### Screening films with (101) faces for a target ionisation energy

Which of 15 films with (101) faces has an ionisation energy of 7.2 eV, within 0.2 eV? The ionisation energy is calculated for one candidate at a time, with HSE06 in the unnamed plane-wave code. For each candidate, earlier calculations provide the band gap. These values are given in the table.

<table>
<tr><th>candidate</th><th>crystal structure</th><th>film</th><th>band gap (eV)</th></tr>
<tr><td>CaMoO4(101)</td><td>I4_1/a</td><td>9.5 Å</td><td>5.38</td></tr>
<tr><td>SrAlGaS4(101)</td><td>P4/nbm</td><td>9.2 Å</td><td>3.58</td></tr>
<tr><td>CaWO4(101)</td><td>I4_1/a</td><td>4.7 Å</td><td>6.61</td></tr>
<tr><td>LaNbO4(101)</td><td>I4_1/a</td><td>4.9 Å</td><td>5.78</td></tr>
<tr><td>BeO(101)</td><td>P4_2/mnm</td><td>11.6 Å</td><td>7.19</td></tr>
<tr><td>Sr3Al2O6(101)</td><td>I4/mmm</td><td>11.0 Å</td><td>3.67</td></tr>
<tr><td>SrB2C2(101)</td><td>I4/mcm</td><td>8.9 Å</td><td>1.09</td></tr>
<tr><td>Ba3Lu2O6(101)</td><td>I4/mmm</td><td>12.6 Å</td><td>3.88</td></tr>
<tr><td>LaZnPO(101)</td><td>P4/nmm</td><td>10.9 Å</td><td>1.84</td></tr>
<tr><td>TiO2(101)</td><td>I4_1/amd</td><td>10.5 Å</td><td>4.16</td></tr>
<tr><td>SrAlGaSe4(101)</td><td>P4/nbm</td><td>7.2 Å</td><td>2.92</td></tr>
<tr><td>HfGeO4(101)</td><td>I4_1/a</td><td>8.8 Å</td><td>5.01</td></tr>
<tr><td>GeO2(101)</td><td>P4_12_12</td><td>4.1 Å</td><td>5.52</td></tr>
<tr><td>BiVO4(101)</td><td>I4_1/a</td><td>4.7 Å</td><td>4.60</td></tr>
<tr><td>YVO4(101)</td><td>I4_1/a</td><td>13.7 Å</td><td>4.67</td></tr>
</table>

For films with (101) faces, earlier results link the band gap and the ionisation energy. A larger band gap mostly means a higher ionisation energy. The choice of candidates follows this rule.

We start with CaWO4(101), which gives 8.3 eV. The value exceeds the target. GeO2(101), whose band gap is smaller at 5.52 eV, is calculated next. It gives 9.5 eV. The result for GeO2(101) went the wrong way. The band gap is clearly not the only factor. The search goes on. Since the value is too high, we move to a smaller band gap. The candidate is SrAlGaS4(101) (3.58 eV), which gives 6.7 eV. A straight line through the last two results puts the target at a band gap of about 3.93 eV. Of the candidates left, Ba3Lu2O6(101) comes nearest, with 3.88 eV. It gives 4.9 eV. This goes against the rule of thumb. Ba3Lu2O6(101) moved the result away from the target, so other factors besides the band gap matter. The search continues. Since the value is too low, we move to a larger band gap. The candidate is CaMoO4(101) (5.38 eV), which gives 7.2 eV. The value fits the target within the tolerance. The search ends after five runs.